Finding an electron affinity match among films that contain oxygen

Search across 13 films that contain oxygen. Target electron affinity: 2.177 eV ± 0.100 eV. Each candidate is run with PBE in GPAW.

Earlier calculations supply mean nearest-neighbour distance for all candidates, listed below.

```
candidate,crystal structure,film,mean nearest-neighbour distance (Å)
BaCeO2F2(11-20),R3m,4.1 Å,2.260
BiVO4(110),I4_1/amd,7.8 Å,1.831
Si5S2O8(001),–,"9 Å, S at the surface",1.678
TiSiO4(100),Cmmm,12.6 Å,1.794
Ge6Sb2N4O3(110),–,"9 Å, Sb at the surface",1.931
Y2O3(0001),P-3m1,17.7 Å,2.278
Cu2O(111),Pn-3m,9.9 Å,1.869
ZrSiO4(001),I4_1/a,10.6 Å,1.750
SiGeO4(010),Cmmm,6.2 Å,1.801
ZnO(10-10),wurtzite,11.4 Å,1.943
Cd2As2O7(110),C2/m,16.7 Å,1.817
Nb2O5(100),C2/m,12.9 Å,1.850
Ba2SO(11-20),P3m1,4.6 Å,2.577
```

Earlier results for films that contain oxygen show that a larger mean nearest-neighbour distance mostly comes with a smaller electron affinity. This guides the choice of candidate.

The first crystal calculated is Ge6Sb2N4O3(110), with an electron affinity of 4.393 eV.

This is too high, so a crystal with a larger mean nearest-neighbour distance comes next: Y2O3(0001), whose mean nearest-neighbour distance is 2.278 Å. It gives 2.114 eV.

The result is close enough to 2.177 eV, so this crystal is the one. Search finished.